A search of crystals of three elements for a given Young's modulus

Among 13 crystals of three elements, which has a Young's modulus of 172 GPa, within 8 GPa? We calculate the Young's modulus for one candidate after another with PET-OMat-S in UPET. From earlier calculations, the candidates have the following mean nearest-neighbour distance:

```
candidate,structure,mean nearest-neighbour distance (Å)
CdSnP2,P3m1,2.54
LaCo2Si,R-3m,2.49
Co2Pd4Si3,Amm2,2.36
CoCuSn4,P4/mmm,2.72
ScCoH2,Pmmm,1.75
Co5Ni2Pt3,P3m1,2.50
Zn5Te2S3,I-4m2,2.47
Hg3Te2Se,Imm2,2.78
ScVC2,R-3m,2.15
Co6PdRu,Pmm2,2.48
Pb5Te4S,I4/mmm,3.15
Mg3Te2Se,C222,2.74
In4SbAs3,Pmm2,2.70
```

In earlier results for crystals of three elements, crystals with a larger mean nearest-neighbour distance mostly have a lower Young's modulus. This rule, which applies to crystals of three elements, directs the search.

1. A first calculation, for Mg3Te2Se, yields a Young's modulus of 44 GPa.
2. The result is below target, so a smaller mean nearest-neighbour distance is called for. Co2Pd4Si3 has 2.36 Å and comes out at 167 GPa.

The search therefore ends with this crystal.